The target is a density of 3.87 g/cm³ for TiO2 (Pnma). A deviation of up to 0.01 g/cm³ is acceptable. We change the strain along [001] under uniaxial stress and calculate with HSE06 in the unnamed plane-wave code. Keep in mind that only a few settings are available. They are -2.4, -1.2, 0, +1.2 and +2.4 %.

The first run is at 0 %. It gives 3.89 g/cm³. The current value is too high. Here the physics helps, since stretching a crystal usually lowers its density. The next setting is therefore +1.2 %. It gives 3.87 g/cm³. That is what we wanted. The target of 3.87 g/cm³ is reached within the tolerance, and the search ends after two runs.